A surface energy of 2.08 J/m², within 0.10 J/m², is to be found among 10 films with (10-10) faces. Calculations with PET-OMAD-S in UPET are carried out for one candidate at a time.

Earlier calculations provide the mean nearest-neighbour distance for every candidate. These values are collected in the following table.

```
candidate	crystal structure	film	mean nearest-neighbour distance (Å)
Zr2AlN(10-10)	P6_3/mmc	8.4 Å	2.342
ZrHf2C3(10-10)	P-3m1	8.5 Å	2.185
TaNbC2(10-10)	R-3m	3.7 Å	2.087
YF3(10-10)	P-3m1	6.8 Å	2.197
MgZrN2(10-10)	R-3m	3.7 Å	2.023
Zr2VN3(10-10)	P-3m1	10.9 Å	2.072
Pb3Te2Se(10-10)	P-3m1	7.7 Å	2.966
NiAgSn2(10-10)	P-3m1	3.6 Å	2.561
TaN(10-10)	P-62m	7.5 Å	2.071
Ti3CN2(10-10)	P-3m1	5.2 Å	1.928
```

Among films with (10-10) faces, earlier results indicate that the surface energy is mostly lower where the mean nearest-neighbour distance is larger. The candidates are selected with this in mind.

The first candidate is MgZrN2(10-10), for which a surface energy of 2.20 J/m² is obtained.

Since the value exceeds the target, a candidate with a larger mean nearest-neighbour distance is chosen, namely TaN(10-10) (2.071 Å). The calculation yields 2.51 J/m².

The result obtained for TaN(10-10) does not follow the expected trend and moves away from the target. Hence the mean nearest-neighbour distance is not all that counts, and additional candidates are calculated. A crystal with a larger mean nearest-neighbour distance is needed because the last value is too high. The choice falls on ZrHf2C3(10-10) (mean nearest-neighbour distance 2.185 Å), which gives 3.88 J/m².

The calculation for ZrHf2C3(10-10) leads away from the target, contrary to the rule of thumb. Other factors besides the mean nearest-neighbour distance must be involved, and the search is resumed. Since the value exceeds the target, a candidate with a larger mean nearest-neighbour distance is chosen, namely NiAgSn2(10-10) (2.561 Å). The calculation yields 0.90 J/m².

A straight line through the last two results places the target at a mean nearest-neighbour distance of about 2.412 Å. Of the candidates left, Zr2AlN(10-10) comes nearest, with 2.342 Å, and it gives 2.08 J/m².

The result lies within the tolerance of the target, so this is the crystal that was looked for, and the search is concluded after five runs.